## Selecting from films with (100) faces by work function

Calculations with PBEsol in GPAW 26.7.0 are used to search 12 films with (100) faces. The target is a work function of 4.088 eV, with a tolerance of 0.050 eV. One candidate is calculated at a time. The table below gives the mean nearest-neighbour distance of each candidate, taken from earlier calculations.

| candidate | crystal structure | film | mean nearest-neighbour distance (Å) |
|---|---|---|---|
| CeNi2As2(100) | I4/mmm | 4.0 Å | 2.3937 |
| CaPd2As2(100) | I4/mmm | 8.6 Å | 2.5720 |
| WAs2(100) | C2/m | 15.8 Å | 2.5472 |
| BaAu2Sn2(100) | P4/nmm | 4.8 Å | 2.8288 |
| BaAl4(100) | I4/mmm | 4.5 Å | 2.8278 |
| AlGa(100) | C2/m | 9.5 Å | 2.8330 |
| NbAs(100) | I4_1md | 8.6 Å | 2.5548 |
| W3Si5Ge(100) | Fmm2 | 4.6 Å | 2.5446 |
| CeGa2Pd2(100) | P4/nmm | 4.2 Å | 2.6020 |
| CrO2(100) | P4_2/mnm | 8.8 Å | 1.8258 |
| HfNi2Si2(100) | I4/mmm | 3.7 Å | 2.3174 |
| HfCo2Si2(100) | I4/mmm | 5.5 Å | 2.3161 |

Earlier results suggest a rule that holds for films with (100) faces. Where the mean nearest-neighbour distance is larger, the work function is mostly smaller. We follow this rule in choosing candidates.

The search starts with NbAs(100), which gives 4.631 eV.

The result lies above the target. We therefore turn to a crystal with a larger mean nearest-neighbour distance: BaAl4(100), at 2.8278 Å. Its value is 3.484 eV.

The last two results define a straight line. It reaches the target at a mean nearest-neighbour distance of about 2.6840 Å. Among those left, CeGa2Pd2(100) is closest, at 2.6020 Å, and gives 4.057 eV.

The search is complete after three runs. This is the crystal sought.